For 15 crystals that contain sulfur, the transverse speed of sound is not yet known. The crystal that reaches 1.347 km/s, within 0.070 km/s, is located by calculating the candidates successively with WC in SIESTA. Each candidate is listed below with its mean atomic mass, a quantity already known:

| candidate | structure | mean atomic mass (u) |
|---|---|---|
| In2S3 | R-3c | 65.2 |
| AlInS3 | R3c | 47.6 |
| Hg3TeS2 | I-4m2 | 132.2 |
| TlCuS2 | P-4m2 | 83.0 |
| Zn3TeS2 | I-4m2 | 64.6 |
| Hg4Te3S | P-43m | 152.2 |
| CdS | wurtzite | 72.2 |
| Cd2PbSe2S | P-3m1 | 103.7 |
| Cd3TeS2 | I-4m2 | 88.2 |
| Pb2SO | R-3m | 115.6 |
| RbYS2 | R-3m | 59.6 |
| InAgS2 | R-3m | 71.7 |
| KYS2 | R-3m | 48.0 |
| Zn4TeSe2S | Pmm2 | 72.4 |
| Mg3SO2 | P-3m1 | 22.8 |

The choice follows a trend seen in earlier results for crystals that contain sulfur, in which a higher mean atomic mass mostly goes with a lower transverse speed of sound. InAgS2 is calculated first and gives 1.945 km/s. Being too high, this result points to a crystal with a higher mean atomic mass. The choice falls on Cd3TeS2 (88.2 u), which yields 1.648 km/s. A straight line through the last two results places the target at a mean atomic mass of about 104.9 u. Of the remaining candidates, Cd2PbSe2S comes nearest (103.7 u), and it gives 2.063 km/s. The outcome for Cd2PbSe2S departs from what the mean atomic mass would suggest, moving away from the target. With this in mind, the search is continued. A higher mean atomic mass is called for, as the last value was too high. For Hg3TeS2, with a mean atomic mass of 132.2 u, the calculation gives 1.355 km/s. This value agrees with the target of 1.347 km/s within the tolerance, so this crystal is the one sought.